Target: maximum zone-centre phonon frequency without LO shift of ZnCdHgS3 (P3m1) at 434 cm⁻¹ ± 1 cm⁻¹. Variable: biaxial strain in the (0001) plane. Method Stillinger-Weber, program LAMMPS. Runs are available only at -2, -1, 0, +1 and +2 %.

The first calculation, at 0 %, gives 444 cm⁻¹. High by more than the tolerance. Second point at +1 %: 439 cm⁻¹. A line through the last two results gives about +2.0 %. Nearest setting is +2 %, result 434 cm⁻¹. That meets the tolerance. No further runs needed.